# Finding a crystal with a given minimum direct gap among crystals that contain indium

Goal: one of 9 crystals that contain indium with a minimum direct gap of 1.4 eV, within 0.1 eV. Candidates are calculated singly with PBEsol in Elk. I took the structures from an earlier relaxation with r2SCAN.

The mean atomic mass of all candidates is known beforehand. It is given in the following table.

| candidate | mean atomic mass (u) |
|---|---|
| Al3InAsP3 (Pmm2) | 45.5 |
| LiInS2 (R-3m) | 46.5 |
| LiInSe2 (R-3m) | 69.9 |
| AlInBN3 (P3m1) | 32.4 |
| InAgO2 (R-3m) | 63.7 |
| InAgAsCl (P3m1) | 83.3 |
| InO (I4/mmm) | 65.4 |
| LiInO2 (R-3m) | 38.4 |
| Y3InN4 (R-3m) | 54.7 |

Earlier results for crystals that contain indium show that those with a higher mean atomic mass mostly have a smaller value of minimum direct gap. I use this to choose the next candidate. I start with InAgO2, which gives 1.0 eV. Since this falls short, the next candidate should have a lower mean atomic mass. I choose Y3InN4, at 54.7 u, and get 1.4 eV. With this crystal the search is complete after two runs.